The goal is to find the strain along [001] under uniaxial stress that brings the mean nearest-neighbour distance of Al2GaAs3 (I-4m2) to 2.4577 Å, with a tolerance of 0.0005 Å. Each run is a PBEsol calculation in GPAW. You can only run the calculation at the following settings: -1, 0, +1 and +2 %.

The first run, at 0 %, gives 2.4605 Å.

So far the value is too high. Since stretching a crystal usually moves its atoms apart, the next run uses −1 %, which gives 2.4577 Å.

This meets the target: at −1 % the result is 2.4577 Å, after two runs in total.